Choice of a crystal with a prescribed Debye temperature from crystals that contain cadmium

The question here is which of 15 crystals that contain cadmium has a Debye temperature of 422.4 K, within 10.0 K. I calculated the Debye temperature for one candidate at a time with PBEsol in Quantum ESPRESSO. The mean nearest-neighbour distance of each candidate is known from earlier calculations and is listed in the following table.

| candidate | structure | mean nearest-neighbour distance (Å) |
|---|---|---|
| HgCdTe2 | P-4m2 | 2.818 |
| Na2CdPb | F-43m | 3.175 |
| Cd3HgS4 | P-4m2 | 2.529 |
| Cd3Mo | Cu3Au type | 2.946 |
| Cd4Te3Se | P-43m | 2.721 |
| ZnCd2HgS4 | P-4m2 | 2.457 |
| TaCd3 | Cu3Au type | 2.983 |
| MgCd2Te2Se | Cm | 2.668 |
| CdPdF6 | R-3 | 1.964 |
| ZnCdSe2 | P-4m2 | 2.500 |
| CdS | zinc blende | 2.527 |
| CdNi3C | Pm-3m | 2.061 |
| ZnAl4CdO8 | F-43m | 1.941 |
| MgCdSeS | R3m | 2.520 |
| CdSO4 | Cmcm | 1.613 |

Among crystals that contain cadmium, a larger mean nearest-neighbour distance has mostly gone with a lower Debye temperature in earlier results. This guided the choice of candidates.

I began with ZnCdSe2, which gave 220.2 K. As the result was below the target, the next candidate needed a smaller mean nearest-neighbour distance. ZnAl4CdO8, with 1.941 Å, gave 626.1 K. From the last two results, a linear estimate pointed to a mean nearest-neighbour distance of about 2.222 Å. Among the remaining candidates, CdNi3C was closest, with 2.061 Å, and its result was 422.8 K. With this result inside the tolerance, this crystal is the one sought, found after three runs.